Which of 13 crystals that contain nickel has a Fermi velocity of 2.52 ×10⁵ m/s, within 0.10 ×10⁵ m/s? The Fermi velocity is calculated for one candidate at a time with PBE in VASP. Below is the volume per atom for every candidate. These values were calculated earlier.

| candidate | structure | volume per atom (Å³) |
|---|---|---|
| InNiAuSn | P3m1 | 20.2 |
| Ni2PdPt | Pmmm | 13.3 |
| NiCuRu | P3m1 | 12.4 |
| TiAlNiRu | P4mm | 13.6 |
| Ni3Os | I4/mmm | 11.7 |
| FeNiPdRh | Pmmm | 13.3 |
| CoNiSn2 | Pmm2 | 16.8 |
| AlCoNi2 | R3m | 11.6 |
| CdNiS2 | R3m | 20.8 |
| Ni3Sb | Cu3Au type | 13.0 |
| NiBi | NiAs type | 19.9 |
| TiZn2Ni | Heusler | 13.6 |
| NiAgRu2 | P4mm | 14.1 |

Among crystals that contain nickel, those with a larger volume per atom mostly have a higher Fermi velocity. The search uses this as a guide. First candidate: NiBi, with a Fermi velocity of 5.86 ×10⁵ m/s. Above the target. The search turns to Ni3Sb, whose volume per atom is 13.0 Å³, a smaller value. Its result is 2.55 ×10⁵ m/s. This crystal is the match. The search took two runs.